In this protocol the surface energy of 11 films that contain tin is calculated one crystal after the other with PET-MAD-S 1.6 in UPET until one of them reaches 0.552 J/m² within 0.060 J/m².

The starting point is the mean nearest-neighbour distance of the candidates, taken from earlier calculations and given in the following table.

```
candidate        crystal structure    film  mean nearest-neighbour distance (Å)
CdSnO3(001)                   Pnma   8.3 Å                               2.0857
Ni3Sn(0001)               P6_3/mmc  10.6 Å                               2.5171
LaPdRuSn2(100)               I-4m2   6.7 Å                               2.6781
SnPbTeSe(11-20)                R3m   4.4 Å                               2.8317
AuPdSn6Bi2(001)                 P2  11.7 Å                               2.8146
Ti2SiSn(100)                Pmn2_1   5.7 Å                               2.6257
SnPbSeS(11-20)                 R3m   6.4 Å                               2.6395
AuSn(10-10)              NiAs type  18.8 Å                               2.8133
Ca2SnO4(010)                  Pbam  14.5 Å                               2.1322
AuSn2Pb2(100)                 Aea2  13.9 Å                               2.8369
Sn2Sb2Te5(010)                  Cm   6.2 Å                               2.8527
```

Earlier results for films that contain tin show that those with a larger mean nearest-neighbour distance mostly have a lower surface energy, and this guides the choice of the next candidate.

The first candidate is AuPdSn6Bi2(001), for which the surface energy comes out as 0.344 J/m².

The result is below the target, so we continue with LaPdRuSn2(100), a candidate with a smaller mean nearest-neighbour distance (2.6781 Å), and obtain 1.190 J/m².

From the last two results on a straight line, the target lies at about 2.7810 Å in mean nearest-neighbour distance. The run on AuSn(10-10) (2.8133 Å) gives 0.683 J/m².

With the target set at 0.552 J/m², the computed values and the rule behind the search indicate that the crystal sought should have a mean nearest-neighbour distance somewhere between 2.8133 Å and 2.8146 Å. None of the untried candidates lies in that range, so the search ends after three runs. The result that came nearest was 0.683 J/m², obtained for AuSn(10-10).